**Which biaxial strain in the (0001) plane gives Al3P2N (P3m1) the wanted density**

PBE calculations in VASP are used to find the biaxial strain in the (0001) plane that gives Al3P2N (P3m1) a density of 2.42 g/cm³. A result within 0.01 g/cm³ counts as a match. The choice of setting is limited to -3, -1.5, 0, +1.5 and +3 %.

The search starts at 0 %. The result there is 2.53 g/cm³. So far the result is too high. Since stretching a crystal usually lowers its density, the search moves to +1.5 %. The value there is 2.47 g/cm³. A straight line through the last two runs reaches the target at about +2.8 %. The nearest available setting is +3 %. It gives 2.42 g/cm³. The result meets the target within the tolerance. No further runs are needed.